The minimum optical phonon frequency of crystals of space group Cm and the search for a target value

Which of 11 crystals of space group Cm has a minimum optical phonon frequency of 43.9 cm⁻¹, within 3.0 cm⁻¹? The minimum optical phonon frequency is calculated with PET-MAD-S 1.6+D3(BJ) in UPET, one candidate at a time. Earlier calculations supply the mean nearest-neighbour distance for all candidates, which are listed here.

```
candidate	mean nearest-neighbour distance (Å)
Al2Ga2InAs5	2.46
AlCuBr2Cl2	2.40
TiPt2Se4S2	2.44
Ga2In4Se5S	2.51
AlGa3P2N2	2.04
GaIn5Se6	2.59
YAlGaN3	1.96
Al2Ga2InP5	2.37
Al2Ga2InSb5	2.66
Cd2SbPS6	2.29
Mo3Se2S4	2.43
```

Earlier results for crystals of space group Cm link mean nearest-neighbour distance and minimum optical phonon frequency: where the mean nearest-neighbour distance is larger, the minimum optical phonon frequency is mostly lower. This rule guides the search. The first calculation, for Al2Ga2InAs5, gives 55.5 cm⁻¹. Since the value is too high, Ga2In4Se5S follows, with its larger mean nearest-neighbour distance of 2.51 Å. The result is 42.7 cm⁻¹. This crystal meets the target within the tolerance, which ends the search.